# Pressure needed for a given volume per atom in ZrHf2SnO8 (Cmmm)

At which pressure does the volume per atom of ZrHf2SnO8 (Cmmm) reach 12.44 Å³, within 0.02 Å³? Calculations with PBE in VASP answer this. Calculations can be done for 0, 1.5, 3 and 6 GPa and for no other setting.

The first run, at 3 GPa, gives 12.60 Å³. So far the result is too high. Since pressure lowers the volume per atom, the next run uses 6 GPa. The result is 12.43 Å³. The result lies within the tolerance. No further runs are needed. An interpolation between the runs puts exactly 12.44 Å³ at roughly 5.82 GPa.